The task is to find which of 17 crystals of space group Cmmm has a mean nearest-neighbour distance of 2.70 Å, within 0.05 Å. For this, the mean nearest-neighbour distance of one candidate after another is calculated with r2SCAN, using the unnamed plane-wave code.

Each candidate has a known mean atomic mass, and these values are listed in the following table.

| candidate | mean atomic mass (u) |
|---|---|
| NbInO4 | 45.3 |
| IrRuO4 | 59.5 |
| TiW3 | 149.8 |
| VMoGe4 | 72.9 |
| Zr4CN3 | 52.4 |
| Ti6Co2NiW3 | 84.6 |
| In3Ni2Cu | 87.6 |
| VIr | 121.6 |
| MgIn2 | 84.6 |
| NbW | 138.4 |
| Ti4C3O | 30.4 |
| W2TeO9 | 53.3 |
| Hf2TiN | 104.7 |
| ZrNb | 92.1 |
| Ba3Cu | 118.9 |
| TiSi3O8 | 21.7 |
| MoTeO6 | 39.9 |

For crystals of space group Cmmm, the mean atomic mass and the mean nearest-neighbour distance have mostly risen together in earlier results: a higher mean atomic mass went with a larger mean nearest-neighbour distance. The next candidate is chosen on this basis.

The calculation is first made for IrRuO4, giving 1.95 Å. The result lies below the target. For this reason VIr is taken next, as its mean atomic mass is higher (121.6 u). A value of 2.49 Å is obtained. From the last two results, a straight line suggests a mean atomic mass of about 145.7 u. The candidate closest to this is TiW3, with 149.8 u, and a value of 2.73 Å is found. This result lies within the tolerance, and the search among the crystals is stopped here after three runs.